**Finding the biaxial strain in the (0001) plane that gives InAu9Sn2 (P-6m2) the wanted strain normal to the plane**

We looked for the biaxial strain in the (0001) plane at which the strain normal to the plane of InAu9Sn2 (P-6m2) comes to -4.170 %, give or take 0.400 %. All runs were done with r2SCAN in VASP. Keep in mind that results exist only at -3, -1.5, +1.5 and +3 %.

At -3 %, the first result is 4.139 %. So far the result is too high. We know that a crystal that is stretched in a plane usually gets thinner across it, so the search moves to +1.5 %. That run gives -1.812 %. Going by a straight line through the last two runs, the target should be at about +3.3 %. Running at the nearest setting, +3 %, gives -4.187 %. That is within the tolerance, so the search stops here.